This search examines 13 crystals that contain oxygen for a minimum direct gap of 3.4 eV, with a tolerance of 0.1 eV. Each candidate is calculated individually with HSE06@PBE, using GPAW 26.7.0. Prior to these calculations, all structures were relaxed with PBE. The mean atomic mass of each candidate is already known and is listed below.

| candidate | structure | mean atomic mass (u) |
|---|---|---|
| BeO | wurtzite | 12.5 |
| Bi3AsO7 | P-1 | 74.0 |
| La2SO2 | P-3m1 | 68.4 |
| SnO2 | C2 | 50.2 |
| SrCaZr2O6 | Amm2 | 40.6 |
| NaLiTa2O6 | Cmmm | 48.8 |
| Y3Al2GaO9 | P-3m1 | 35.6 |
| BaSrMgWO6 | F-43m | 52.9 |
| MgZrO3 | R3c | 32.7 |
| Y6WO12 | R-3 | 47.9 |
| BaLiLaHf3O9 | P3m1 | 64.2 |
| Na4B2O5 | C2/c | 17.6 |
| Sr2MgNb2PbO9 | P-3m1 | 49.1 |

In earlier results for crystals that contain oxygen, the crystals with a higher mean atomic mass mostly have a smaller minimum direct gap. The search makes use of this.

1. The first calculation, for Na4B2O5, gives 5.4 eV.
2. Since the result is too high, the search moves to a higher mean atomic mass. The candidate Y6WO12, whose mean atomic mass is 47.9 u, gives 5.1 eV.
3. This is too high, so a crystal with a higher mean atomic mass is taken next. The choice is La2SO2, with a mean atomic mass of 68.4 u, and it gives 4.8 eV.
4. The value is above the target. A higher mean atomic mass is therefore sought, and Bi3AsO7 (74.0 u) is calculated next, giving 3.4 eV.

Accordingly, this is the crystal sought, and the search is concluded.